Matching a wanted minimum direct gap within crystals that contain oxygen

We search 12 crystals that contain oxygen for a minimum direct gap of 8.3 eV, within 0.2 eV. Each candidate is calculated in turn with PBE0 in Quantum ESPRESSO. The geometries come from an earlier relaxation with PBEsol.

The known mean atomic mass of the candidates is as follows.

```
candidate                  mean atomic mass (u)
MgCO3 (R-3c)                                 17
BaCaTi2O6 (Fm-3m)                            37
SrCO3 (R-3c)                                 30
BeO (wurtzite)                               13
Y2ScAlO6 (R-3)                               35
NaNO2 (Imm2)                                 17
Lu2Hf2O7 (Fd-3m)                             74
ZrO2 (fluorite)                              41
BaCO3 (R-3c)                                 39
SrTiO3 (cubic perovskite)                    37
KNO2 (Imm2)                                  21
CaCO3 (R-3c)                                 20
```

Earlier work on crystals that contain oxygen shows a trend. A higher mean atomic mass mostly comes with a smaller minimum direct gap. The next candidate is chosen with this in mind.

1. SrCO3 is calculated first. It gives 7.6 eV.
2. Since the result is too low, CaCO3 comes next. Its mean atomic mass of 20 u is lower. The calculation gives 8.0 eV.
3. This is too low. So a crystal with a lower mean atomic mass is next: MgCO3, with a mean atomic mass of 17 u. It gives 8.4 eV.

This is the crystal that was sought.